The task is to find the biaxial strain in the (001) plane at which Sr2TiSnO6 (Fm-3m) has a band gap of 3.23 eV, within 0.01 eV. The runs use PBEsol in GPAW. Only the following settings are available: -1, 0, +1 and +2 %.

First run: 0 %, giving 3.20 eV. The result is below the target. To find the direction, a second run is made at -1 %. Result: 3.23 eV. This lies within the tolerance. The search ends.